We look for the pressure at which ZnNi2Ge (Heusler) has a minimum optical phonon frequency of 156.8 cm⁻¹, within 0.9 cm⁻¹. The runs use PBEsol in the unnamed plane-wave code. Only the following settings are available for calculation: 0, 1.5, 3 and 6 GPa.

First run: 0 GPa, result 147.8 cm⁻¹. The first run, made at the end of the available range, gave too low a value. This leaves the settings on one side only. Of these, 3 GPa is next, and it yields 156.7 cm⁻¹. The deviation from the target 156.8 cm⁻¹ is within the tolerance. The search ends here.